# Searching among films that contain phosphorus for a wanted electron affinity

There are 12 films that contain phosphorus to choose from. The target is an electron affinity of 4.42 eV, with a tolerance of 0.04 eV. The candidates are calculated one after another with WC in GPAW. The atomic positions and cells were relaxed with r2SCAN beforehand. For each candidate, the band gap is already known from earlier work. The table shows these values.

```
candidate	crystal structure	film	band gap (eV)
GaInP2(11-20)	P3m1	10.0 Å	1.383
In3AsP2(11-20)	P3m1	8.4 Å	1.089
Cd2PCl(11-20)	R3m	6.5 Å	1.381
Ga2PN(11-20)	P3m1	5.3 Å	1.014
AlInAsP(100)	Pmn2_1	6.1 Å	0.709
Ga5As2P3(100)	C2	17.5 Å	1.055
CdPbAsP(010)	Cc	4.3 Å	0.883
Ga2InP3(110)	Cmc2_1	3.9 Å	2.186
Ga2InAs2P(100)	Imm2	8.1 Å	1.147
B3AsP2(11-20)	P3m1	9.8 Å	0.429
GaIn2P3(010)	Imm2	6.1 Å	0.659
Al4InSb4P(100)	I-4	14.4 Å	0.517
```

Among films that contain phosphorus, a larger band gap mostly goes with a smaller electron affinity. This is known from earlier results. It helps us choose the next candidate.

For the first run, I chose GaInP2(11-20). Its calculated electron affinity is 3.93 eV. This result is too low. So the next candidate should have a smaller band gap. I chose AlInAsP(100), with a band gap of 0.709 eV. It gives 4.72 eV. The last two results define a straight line. On this line, the target lies at a band gap of about 0.965 eV. The next candidate is Ga2PN(11-20), with 1.014 eV. It gives 4.42 eV. The target of 4.42 eV is met within the tolerance. The search over crystals took three runs.